# Selecting among crystals that contain lead by volume per atom

We look for a crystal with a volume per atom of 14.0 Å³, within 0.8 Å³, among 14 crystals that contain lead. Candidates are calculated one at a time with PBE, using VASP 6.6.1. Below is a table of the candidates and their known mean atomic mass.

```
candidate     structure  mean atomic mass (u)
Cd2AgAuPb2         F222                 157.3
Pr5NiPb3       P6_3/mcm                 153.9
TiNbPb2O6          Pmm2                  65.1
Al2Pb         CdI2 type                  87.1
Na4PbTeC            R3m                  62.7
HfSiGePbO8           P2                  51.2
MgPbC2N4           C2/m                  38.9
NbPb2SbO6          Amm2                  72.5
MnPbBi             Fddd                 157.0
ZnCdSn2PbSe5         Cm                 101.7
ZrPbTe3            P4mm                 136.2
ZrHfTiPb3O9          Cm                  72.2
Rh6GePb           P-6m2                 112.2
Pd4SiPb            Pmmn                 110.2
```

Among crystals that contain lead, a higher mean atomic mass has mostly gone together with a larger volume per atom in earlier results, and the search uses this to choose the next candidate.

The first candidate is HfSiGePbO8, and its volume per atom comes out at 11.0 Å³. Since the value is too low, the next choice is TiNbPb2O6, with a higher mean atomic mass of 65.1 u. The result is 13.1 Å³. A straight line through the last two results puts the target at a mean atomic mass of about 71.1 u. Of the candidates left, ZrHfTiPb3O9 comes nearest, at 72.2 u, and it gives 14.1 Å³. With this result, the search for a crystal near 14.0 Å³ is complete.